**Finding the biaxial strain in the (10-10) plane that gives BaAlSiH (P3m1) a chosen minimum direct gap**

For BaAlSiH (P3m1), the minimum direct gap depends on the biaxial strain in the (10-10) plane. We look for the setting that gives 1.213 eV, within 0.010 eV, using PBEsol in GPAW. The available settings are limited to 0, +1, +2 and +3 %. Other settings cannot be computed.

The first run, at +1 %, gives 1.126 eV. Too low. Since one run gives no direction, the next run is at 0 %, and it yields 1.208 eV. That value is near enough to the target, so we stop after two runs.